## Matching a required band gap within a set of crystals that contain aluminium

The objective was a band gap of 3.933 eV, within 0.300 eV, from one of 9 crystals that contain aluminium. Candidates were calculated one after another in VASP with PBE0. Before these calculations, all structures were relaxed with PBE. The candidates and their known mean atomic mass were as follows.

| candidate | mean atomic mass (u) |
|---|---|
| AlGa2InSb4 (R3m) | 96.0 |
| AlGaInAs3 (P3m1) | 72.7 |
| Y2Al3BN6 (P3m1) | 29.5 |
| AlGaCu2O4 (P-3m1) | 36.0 |
| YAl5N6 (R32) | 25.7 |
| AlF3 (R-3c) | 21.0 |
| AlIn2BN4 (Cm) | 40.4 |
| YAlO3 (Pnma) | 32.8 |
| Al2SiO5 (C2/c) | 20.3 |

Among crystals that contain aluminium, earlier data showed mean atomic mass and band gap mostly moving in opposite directions: a higher mean atomic mass usually meant a smaller band gap. Candidates were picked accordingly.

A first calculation for AlGaInAs3 returned 1.312 eV. The value was below the target. AlGaCu2O4 followed, with a lower mean atomic mass of 36.0 u, and yielded 3.433 eV. By linear estimate, the target corresponded to a mean atomic mass of about 27.3 u. YAl5N6 was the closest remaining match at 25.7 u and gave 4.016 eV. This crystal satisfied the criterion, and the search was closed.